I search for the pressure that brings the Fermi velocity of NbC (rock salt) to 8.28 ×10⁵ m/s ± 0.01 ×10⁵ m/s, calculating with PBEsol in SIESTA. Available settings: 0, 1.5, 3 and 6 GPa. Calculations at other settings are not possible.

My first run is at 0 GPa. It gives 8.16 ×10⁵ m/s. My first run used the setting at one end of the range, and its result came out too low. That leaves only settings on one side, so I ran 3 GPa next, which gives 8.22 ×10⁵ m/s.

A straight line through the last two runs reaches the target at about 6.0 GPa. The nearest available setting is 6 GPa, which gives 8.28 ×10⁵ m/s. That is within the tolerance, so the search ends here.